The search covers 9 crystals that contain aluminium and seeks an elastic constant C13 of 25.97 GPa, within 4.00 GPa. The elastic constant C13 of each candidate is calculated separately with PBEsol in VASP 6.6.1. For each candidate, the formation energy is known from earlier calculations and is given below.

| candidate | formation energy (eV/atom) |
|---|---|
| ScAl2InN4 (P-42m) | -1.117 |
| AlInBiP (P3m1) | -0.055 |
| Al5BAs6 (P3m1) | -0.239 |
| ScAlIn2N4 (R3m) | -0.709 |
| ZnAlSbSe (R3m) | -0.359 |
| Al3BiSbAs (P3m1) | -0.099 |
| Al2Cu (I4/mcm) | -0.176 |
| Al3GaIn2N6 (P3m1) | -0.778 |
| TaAlMoC (P-6m2) | -0.390 |

Among crystals that contain aluminium, a higher formation energy mostly goes with a smaller value of elastic constant C13, according to earlier results. The search makes use of this.

The search starts with ScAlIn2N4, whose elastic constant C13 comes out as 100.18 GPa. The result lies above the target. The search therefore moves to Al2Cu, whose formation energy is higher at -0.176 eV/atom, and obtains 66.08 GPa. This result is too high, so the next candidate has a higher formation energy: AlInBiP, with -0.055 eV/atom. It gives 26.97 GPa. The crystal therefore meets the requirement, and no further candidate is examined.